Finding the right share of Ti replaced by V for a target lattice parameter a of TiN (rock salt)

For TiN (rock salt), which share of Ti replaced by V brings the lattice parameter a to 4.237 Å, give or take 0.007 Å? We find out by running SCAN in VASP. In this set of calculations, runs are possible at 0, 50, 75 and 100 % and nowhere in between.

Our first calculation is at 100 %, and it gives 4.092 Å.

We started at the edge of the range and landed too low. From here the search can only go one way, so we try 50 %. This gives 4.165 Å.

From a linear estimate, the target should lie near 1 %. The closest setting available is 0 %, giving 4.234 Å.

That meets the target, so we stop after three runs.

For reference, every run from this section is collected in the following table, from first to last.

| share replaced (%) | a (Å) |
|---|---|
| 100 | 4.092 |
| 50 | 4.165 |
| 0 | 4.234 |